## Finding the strain along [100] under uniaxial stress at which TaNbN2 (C2) reaches a target band gap

For TaNbN2 (C2), we look for the strain along [100] under uniaxial stress that gives a band gap of 0.31 eV within 0.01 eV. Each run is a calculation with PBE in GPAW 26.7.0. Calculations can be carried out only at the following settings: -3.6, -2.4, -1.2 and 0 %.

The first run, at 0 %, gives 0.49 eV. An initial value above the target, obtained at the limit of the range, left settings on only one side to try. Next was -1.2 %: 0.48 eV. The direction is correct, yet the step was too small. We proceed to -2.4 % and obtain 0.40 eV. The last two runs suggest, by a linear estimate, a setting of about -3.8 %. The closest one available is -3.6 %, and it yields 0.31 eV. At -3.6 % the value of 0.31 eV is close enough to the target, and the search is complete.